AlBAsN (Pmm2) and the pressure needed for a target mean nearest-neighbour distance

To find where the mean nearest-neighbour distance of AlBAsN (Pmm2) comes to 1.7673 Å, within 0.0020 Å, we vary the pressure and calculate each setting with LDA in CP2K 2026.2. Each candidate setting must come from this list: 0, 4, 8 and 12 GPa.

The first run, at 0 GPa, gives 1.8012 Å.

The current value is too high. It is known that pressure usually brings the atoms closer together, so the search shifts to 8 GPa and finds 1.7769 Å.

Drawing a straight line through the two latest points puts the target near 11.2 GPa. At 12 GPa, the nearest setting we can use, the value is 1.7666 Å.

The value falls inside the tolerance around the target, which ends the search after three runs.